Which of 12 crystals of space group Pm-3m has a maximum zone-centre phonon frequency without LO shift of 675 cm⁻¹, within 20 cm⁻¹? We calculate the maximum zone-centre phonon frequency without LO shift one candidate at a time with PET-OMat-S in UPET.

Each candidate's volume per atom, taken from earlier calculations, is listed in the table.

| candidate | volume per atom (Å³) |
|---|---|
| AlFe3Ge | 16.4 |
| TiTa3B4 | 12.0 |
| MnIr3N | 13.6 |
| ZnNi3N | 10.6 |
| TiCo3C | 10.6 |
| NbV3C4 | 9.7 |
| Mg3PCl3 | 20.6 |
| AlFe3Si | 14.4 |
| Sc3SnB | 20.2 |
| Nb4CN3 | 11.2 |
| YC6 | 9.4 |
| AlFe3C | 10.4 |

Earlier results for crystals of space group Pm-3m show that a larger volume per atom mostly goes with a lower maximum zone-centre phonon frequency without LO shift, which guides the choice.

For TiCo3C, the first candidate, the maximum zone-centre phonon frequency without LO shift is 617 cm⁻¹. The value is too low. NbV3C4, with a smaller volume per atom (9.7 Å³), gives 719 cm⁻¹. From a straight line through the last two points, the target lies at a volume per atom near 10.1 Å³. We calculate AlFe3C (10.4 Å³) and obtain 681 cm⁻¹. This crystal meets the target of 675 cm⁻¹, ending the search after three runs.